Which of the crystals of space group P4/mmm that contain oxygen has the wanted minimum direct gap

I want to find which of 11 crystals of space group P4/mmm that contain oxygen has a minimum direct gap of 3.40 eV, within 0.09 eV. I calculate the minimum direct gap one candidate at a time with PBE in Quantum ESPRESSO.

Below is the formation energy of each candidate, taken from earlier calculations.

```
candidate,formation energy (eV/atom)
KScZr2O6,-2.860
CaZr2PbO6,-2.786
NbGaPb2O6,-1.827
SrPbO2,-1.871
ZrHfPb2O6,-2.482
Ca2Hf3PbO9,-2.998
Ba3Zr2HfO9,-3.315
SrCaZr2O6,-3.193
BaZr2PbO6,-2.865
SrZr3Pb2O9,-2.669
Y2ScAlO6,-3.081
```

I rely on a trend seen in earlier results for crystals of space group P4/mmm that contain oxygen: those with a higher formation energy mostly have a smaller minimum direct gap. For SrPbO2, the first candidate, I get 0.37 eV. The value falls short, so the next candidate is Ba3Zr2HfO9, with the lower formation energy of -3.315 eV/atom. I get 3.46 eV. The result is close enough to 3.40 eV, which makes this the crystal I was after.